The task is to determine at which share of Si replaced by P the lattice parameter b of Si2Sn (Cm) comes to 4.1491 Å within 0.0040 Å. Each run is a PBE calculation in VASP. Only the settings 0, 4.17, 6.25 and 12.5 % are open to calculation, so the search proceeds over this list alone.

We begin at 12.5 % and obtain 4.2690 Å.

With the first setting taken from one end of the range, the value it gives is too high, and so the search can only continue in one direction. Moving on to 4.17 %, we obtain 4.1396 Å.

With the target bracketed by the runs at 4.17 % and 12.5 %, we take 6.25 % as the next setting and find 4.1576 Å.

No available setting meets the tolerance. The target of 4.1491 Å lies between the results for the neighbouring settings 4.17 % and 6.25 %, but both miss it by too much. Of the two, 6.25 % comes closest, giving 4.1576 Å, and a straight-line interpolation between them places the target at about 5.3 %.